## Screening of crystals of four elements for a given effective electron mass

We ask which of 9 crystals of four elements has an effective electron mass of 0.35 mₑ, within 0.01 mₑ. We compute the effective electron mass for one candidate at a time with GLLB-SC in GPAW. All structures had been relaxed with PBE before these calculations.

Earlier calculations give the minimum direct gap of each candidate, as listed below.

```
candidate    structure  minimum direct gap (eV)
Zn3TeSeS          P3m1                    0.841
Mg2Cd2TeSe3       Pmm2                    2.108
AlGaBN3           P3m1                    4.911
Ge3TeSeS            Cm                    1.064
HfGeSn2O8         Imm2                    3.513
MgZn2CdS4         P3m1                    2.974
AlGa3In2N6          Cm                    1.975
ZnPbTeSe           R3m                    2.319
Ge2SnTeSe2        P3m1                    0.761
```

In earlier results for crystals of four elements, a larger minimum direct gap usually accompanies a larger effective electron mass. Candidates are chosen with this in mind. The search begins with HfGeSn2O8. Its effective electron mass is 0.31 mₑ. The result is too low. We therefore pick a crystal with a larger minimum direct gap: AlGaBN3, at 4.911 eV. It gives 0.35 mₑ. The search is complete after two runs, as this crystal meets the target within the tolerance.